### Which pressure sets the change in volume per atom of Cu2O (Pn-3m) to a given value

For Cu2O (Pn-3m), I searched for the pressure that gives a change in volume per atom of −8.897 % within 0.400 %, using MACE-MPA-0 in MACE. The setting can only take the values 5, 10, 15 and 20 GPa.

A first run at 10 GPa yields −6.748 %. That is too high, and one run does not show which direction helps, so I ran 20 GPa as well: −11.266 %. Fitting a line through the last two results puts the target near 14.8 GPa. I ran the nearest setting, 15 GPa: −9.176 %. The target was −8.897 %, and this result is within the tolerance, which ends the search.